Target band gap within a group of crystals that contain indium

Among 10 crystals that contain indium, which one has a band gap of 1.888 eV, within 0.080 eV? LDA calculations in SIESTA are run for one candidate at a time. Structures were relaxed with PBEsol before these calculations. Known mean atomic mass for each candidate:

```
candidate   structure  mean atomic mass (u)
MgGaInO4          R3m                  39.0
Al2InAs3         P3m1                  65.6
MgIn2O4        spinel                  45.4
Ba2LiInO4      P4/mmm                  57.6
Ba2YInSe5      Cmc2_1                  97.0
Sc3InO6            R3                  34.6
GaIn2SbN4        P3m1                  59.6
GaIn3P4           R3m                  67.3
In2AgAuPd2       P3m1                 124.6
In3Cu4Au        P-6m2                  99.5
```

For crystals that contain indium, earlier results indicate that the band gap is mostly smaller where the mean atomic mass is higher. The search uses this to decide which candidate to try. Starting with In3Cu4Au gives a band gap of 0.000 eV. That is too low. So the next candidate has a lower mean atomic mass: Ba2LiInO4, with 57.6 u. It gives 1.267 eV. By a straight line through the two latest results, the target lies near a mean atomic mass of 37.1 u. MgGaInO4 is closest among the rest, at 39.0 u, and gives 2.033 eV. A straight line through the last two points meets the target near a mean atomic mass of 42.5 u. Among those left, MgIn2O4 is nearest with 45.4 u. Its result is 1.871 eV. This is the one that was looked for, with the target of 1.888 eV met.